# Setting the density of states near the Fermi level of AlRh (CsCl type) with the thickness of a film with (110) faces: a worked example

We want the density of states near the Fermi level of AlRh (CsCl type) to equal 0.54 states/eV per atom, within 0.01 states/eV per atom. The setting we vary is the thickness of a film with (110) faces. Each run is an r2SCAN calculation in the unnamed plane-wave code. Only the following settings can be chosen for a run: 4.2, 8.5, 12.7 and 17 Å.

The first run is at 8.5 Å. It gives 0.38 states/eV per atom. The target is higher than this. With only one run, the direction is unknown. So we also calculate at 4.2 Å, which yields 0.54 states/eV per atom. We have hit the target within the tolerance. The search is over.